The task is to find, among 10 crystals of space group C2 that contain nitrogen, a crystal with a formation energy of −0.94 eV/atom, give or take 0.07 eV/atom. Calculations with PBE, carried out in the unnamed code, are made for one candidate after another.

Earlier calculations give the mean nearest-neighbour distance of each candidate, and these values are listed in the table below.

| candidate | mean nearest-neighbour distance (Å) |
|---|---|
| YSc2Al2GaN6 | 2.10 |
| Co3RuN | 1.88 |
| YSc4AlN6 | 2.21 |
| Ta3NbN4 | 2.22 |
| YSc4InN6 | 2.26 |
| Fe3RuN | 1.90 |
| YSc4GaN6 | 2.23 |
| Y3ScAl2N6 | 2.17 |
| Au4Br3N3 | 2.18 |
| YAl4GaN6 | 2.02 |

Since earlier results for crystals of space group C2 that contain nitrogen show that a larger mean nearest-neighbour distance mostly goes with a lower formation energy, the mean nearest-neighbour distance of each candidate serves as a guide in choosing which one to try. We start with YSc4GaN6, for which the calculation gives −1.47 eV/atom. Since the value lies below the target, we turn to a crystal with a smaller mean nearest-neighbour distance, namely Y3ScAl2N6 with 2.17 Å, and obtain −1.33 eV/atom. A straight line through the last two results puts the target at a mean nearest-neighbour distance of about 2.00 Å. Of the candidates left, YAl4GaN6 comes nearest, at 2.02 Å, and it gives −0.94 eV/atom. This is within the tolerance around the target of −0.94 eV/atom, so the crystal sought has been found.